### Picking a crystal by its band gap: a look at crystals that contain tin

Here the goal is a band gap of 2.2 eV, to within 0.1 eV, and the candidates are 9 crystals that contain tin. Using r2SCAN0 in the unnamed code, we calculate them one at a time.

The table below collects the volume per atom of each candidate, taken from earlier calculations.

```
candidate    structure  volume per atom (Å³)
GeSn4Te5          R-3m                 30.84
ZnCu2SnSe3S         Cm                 22.19
ZnAu2SnSe3S         Cm                 24.87
ZnCuAgSnS4         I-4                 21.32
SnO2            rutile                 11.78
HfSnO4          I4_1md                 12.14
Cs2Sn2O3          R-3m                 25.74
ZnAg2SnSe3S         Cm                 25.29
TiSnO4          I4_1md                 10.99
```

Earlier results for crystals that contain tin offer a useful guide: those with a larger volume per atom mostly have a smaller band gap.

Our first calculation, for SnO2, gives 4.4 eV.

The value lies above the target. A crystal with a larger volume per atom should help, so ZnCuAgSnS4 (21.32 Å³) is next, giving 2.2 eV.

That settles it: this crystal is the one we were after.